Of 13 crystals of space group R32, we looked for one with a volume per atom of 11.20 Å³ to within 1.00 Å³, calculating the volume per atom with PBE in VASP for one candidate at a time. For guidance, the mean atomic mass was already available for every candidate, as listed.

\begin{tabular}{lr}
\hline
candidate & mean atomic mass (u) \\
\hline
Zr3Bi2F3 & 93.6 \\
HfB3N & 45.0 \\
CsPbCl3 & 89.3 \\
Ge & 72.6 \\
HfTeSe5 & 100.1 \\
Bi4Te & 192.7 \\
MgZn2O3 & 33.8 \\
Hg3P2 & 132.7 \\
SnF5 & 35.6 \\
Al2O3 & 20.4 \\
Cd2Te & 117.5 \\
Cd3O & 88.3 \\
TiH3Br & 26.2 \\
\hline
\end{tabular}

The choice was guided by earlier results for crystals of space group R32: a higher mean atomic mass mostly went with a larger volume per atom.

1. We started with Ge, which gave 23.41 Å³.
2. To bring the value down, we picked Al2O3, with a lower mean atomic mass of 20.4 u, and obtained 9.17 Å³.
3. The linear estimate pointed to a mean atomic mass of about 27.8 u. Among the remaining candidates, TiH3Br was nearest with 26.2 u, and it gave 10.58 Å³.

This crystal was the one sought, which ended the search.